## Screening films with (10-10) faces that contain nitrogen by electron affinity

We look for the crystal among 13 films with (10-10) faces that contain nitrogen whose electron affinity is 4.45 eV, within 0.10 eV, and calculate the electron affinity of one candidate at a time with PBEsol in Quantum ESPRESSO 7.5.

The following table reports the band gap of each candidate as known from earlier calculations.

```
candidate           crystal structure                    film  band gap (eV)
Ga2InN3(10-10)                      –  8 Å, In at the surface           0.29
Sc2Al3GaN6(10-10)                   –  9 Å, Sc at the surface           2.11
BN(10-10)                    wurtzite                  13.2 Å           3.76
Sc2AlN3(10-10)                  P-3m1                   8.0 Å           0.77
InN(10-10)                   wurtzite                   6.1 Å           0.60
Al5GaN6(10-10)                   P31m                   9.4 Å           2.82
Al3GaIn2N6(10-10)                   –  9 Å, In at the surface           1.19
Sc4Al2Ga3N9(10-10)                  –  8 Å, Al at the surface           0.65
GaN(10-10)                   wurtzite                  13.8 Å           1.64
Sc2GaN3(10-10)                      –  8 Å, Sc at the surface           0.81
ScGaN2(10-10)                    R-3m                   3.6 Å           0.96
Ca2HN(10-10)                    P-3m1                  15.0 Å           0.61
Al2InN3(10-10)                      –  8 Å, In at the surface           0.53
```

Earlier results for films with (10-10) faces that contain nitrogen show that those with a larger band gap mostly have a smaller electron affinity, and this guides the choice of the next candidate.

The first candidate is Al3GaIn2N6(10-10), and its electron affinity is 4.01 eV.

The value lies below the target, and Sc2AlN3(10-10), with a smaller band gap of 0.77 eV, comes next. The calculation yields 3.16 eV.

For Sc2AlN3(10-10), the value moves the wrong way despite its band gap, which shows the limits of the rule of thumb. The search continues. Since the value is too low, the search moves to Ga2InN3(10-10), whose band gap is smaller at 0.29 eV. Its result is 4.52 eV.

With this result, the search has found the crystal it looks for.